Search over pressure for a given change in volume per atom in Ti8Mo4CN3 (P-3m1)

Calculations with PBEsol in the unnamed plane-wave code serve to determine the pressure at which Ti8Mo4CN3 (P-3m1) reaches a change in volume per atom of -6.5 %, within 0.2 %. Calculations can be carried out only at the following settings: 4, 8, 12 and 16 GPa.

At 4 GPa, the first run gives -1.9 %. With the first run at the end of the available range and its result too high, all remaining candidates lie on one side. 8 GPa is tried next and gives -3.6 %.

Using a straight line through the last two runs, the estimate is about 14.8 GPa. The nearest setting, 16 GPa, yields -6.6 %. This meets the target of -6.5 % within the tolerance, and no further runs are needed after three runs.